Selecting from crystals of two elements by maximum zone-centre phonon frequency without LO shift

Among 14 crystals of two elements, we look for one with a maximum zone-centre phonon frequency without LO shift of 787.2 cm⁻¹, within 30.0 cm⁻¹. The maximum zone-centre phonon frequency without LO shift is calculated with PBEsol in the unnamed code for one candidate after another.

We start from values of volume per atom that were already calculated for every candidate:

```
candidate	structure	volume per atom (Å³)
TiO2	rutile	10.325
NbMo	CsCl type	16.303
SiO2	rutile	7.854
TaMo	CsCl type	16.304
HgS	zinc blende	25.361
InSb	zinc blende	34.624
InSn	NiAs type	28.311
Pd2Pt7	P-31m	14.898
Sc3O	P6_322	17.270
Al2Co	antifluorite	14.673
TaIr	P4/mmm	15.617
HgSe	P3_221	25.311
AuP2	P2_1/c	18.492
SiO2	C222_1	15.297
```

For crystals of two elements, earlier results suggest that volume per atom and maximum zone-centre phonon frequency without LO shift mostly move in opposite directions. A candidate with a larger volume per atom is therefore likely to have a lower maximum zone-centre phonon frequency without LO shift, and we choose accordingly.

The search opens with HgSe. Its maximum zone-centre phonon frequency without LO shift is 211.3 cm⁻¹. We fall short of the target, so the next candidate is Al2Co, with a smaller volume per atom of 14.673 Å³. Its result is 331.7 cm⁻¹. The value lies below the target. Moving to a smaller volume per atom, we calculate SiO2 (rutile), whose volume per atom is 7.854 Å³, and get 924.5 cm⁻¹. By a straight-line estimate, we want a volume per atom of about 9.433 Å³. The remaining candidate closest to this is TiO2, at 10.325 Å³, and it gives 795.3 cm⁻¹. This is the crystal we were looking for, and the search ends here after four runs.